### Search for a target Debye temperature among crystals that contain tungsten

Among 10 crystals that contain tungsten, one with a Debye temperature of 417.54 K within 9.00 K is sought. Candidates are calculated one after another using SevenNet-0 in SevenNet.

From earlier calculations, the candidates have the following values of mean nearest-neighbour distance.

```
candidate         mean nearest-neighbour distance (Å)
NbWSi2 (Pmc2_1)                                  2.56
NbW2CN2 (Cm)                                     2.18
TiTaCo9W (P4mm)                                  2.53
WN (wurtzite)                                    2.01
ZrHfCr2W2 (Imm2)                                 2.74
WMo6 (R-3)                                       2.73
TaW2Mo (Heusler)                                 2.78
TiTa4WC6 (C2/m)                                  2.21
WSi2 (P6_222)                                    2.57
CrPt2W5 (P-4m2)                                  2.56
```

For crystals that contain tungsten, previous results show a lower Debye temperature in most cases where the mean nearest-neighbour distance is larger. This relation directs the search.

The search begins with NbW2CN2, whose Debye temperature comes out as 460.41 K.

As the result exceeds the target, the next candidate has a larger mean nearest-neighbour distance. This is TiTa4WC6, at 2.21 Å, which gives 423.05 K.

With its result inside the tolerance, this crystal is the one sought, and no further candidates are examined.